The question here is which of 10 crystals of four elements has a minimum direct gap of 1.585 eV, within 0.040 eV. The minimum direct gap is calculated with LDA in Quantum ESPRESSO, one candidate at a time. The relaxation of the structures was done separately, with rev-vdW-DF2, before these calculations.

The table below gives the known mean atomic mass of each candidate.

```
candidate    structure  mean atomic mass (u)
Sc2Ge2Se2S3       P3m1                    54
SnPbSeS           Amm2                   109
WMo3Te7Se         P3m1                   120
SnBiSbTe4          R3m                   137
VReW2S8           Imm2                    72
BaGeI2F2          R-3m                    84
Al2GaBN4          Pmm2                    24
WMo3Te6S2         Imm2                   108
YGa2BN4           P3m1                    37
AlB3P2N2          P3m1                    19
```

Earlier results for crystals of four elements show that those with a higher mean atomic mass mostly have a smaller minimum direct gap, so I used that to guide the choice.

I started with SnPbSeS, which gave 0.584 eV.

The value is too low, so the next choice was YGa2BN4, whose mean atomic mass is lower at 37 u. It came out at 1.595 eV.

Since that is close enough to 1.585 eV, this crystal is the one the search was meant to find, and the search ends after two runs.